Which of these 11 films with (11-20) faces reaches a surface energy of 1.021 J/m² (within 0.050 J/m²)? We check one candidate after another with PBEsol calculations in VASP.

Earlier calculations give the mean nearest-neighbour distance for each candidate:

| candidate | crystal structure | film | mean nearest-neighbour distance (Å) |
|---|---|---|---|
| Cd2TeSe(11-20) | P3m1 | 6.7 Å | 2.6399 |
| Hf2CN(11-20) | R-3m | 8.0 Å | 2.1786 |
| Si2GeC(11-20) | R3m | 5.3 Å | 1.9969 |
| InNi2AuBi(11-20) | P3m1 | 4.4 Å | 2.5764 |
| Y2MgC2(11-20) | P-6m2 | 3.7 Å | 2.3614 |
| LiPd(11-20) | WC type | 6.9 Å | 2.5798 |
| AlGaSbAs(11-20) | P3m1 | 8.3 Å | 2.4825 |
| ZnSiSbAs(11-20) | R3m | 8.2 Å | 2.3976 |
| CsLuS2(11-20) | P6_3/mmc | 9.9 Å | 2.7730 |
| GaInBiSb(11-20) | R3m | 6.8 Å | 2.7395 |
| Al3Co(11-20) | R-3m | 4.2 Å | 2.4642 |

For films with (11-20) faces, earlier results suggest that the mean nearest-neighbour distance and the surface energy tend to move in opposite directions: a larger mean nearest-neighbour distance mostly means a lower surface energy. That guides which candidate to try. We start with CsLuS2(11-20), which gives 0.588 J/m². That is too low, so we pick a crystal with a smaller mean nearest-neighbour distance next: Cd2TeSe(11-20), whose mean nearest-neighbour distance is 2.6399 Å. It gives 0.265 J/m². The result for Cd2TeSe(11-20) went the wrong way, so the mean nearest-neighbour distance alone does not decide it. We continue with the search. To bring the value up, we choose a crystal with a smaller mean nearest-neighbour distance, namely Al3Co(11-20) (2.4642 Å). The result is 1.601 J/m². A linear estimate from the last two results points to a mean nearest-neighbour distance of roughly 2.5405 Å. The closest remaining candidate is InNi2AuBi(11-20), at 2.5764 Å, which gives 1.047 J/m². The result falls inside the tolerance, so this crystal is the one we were after.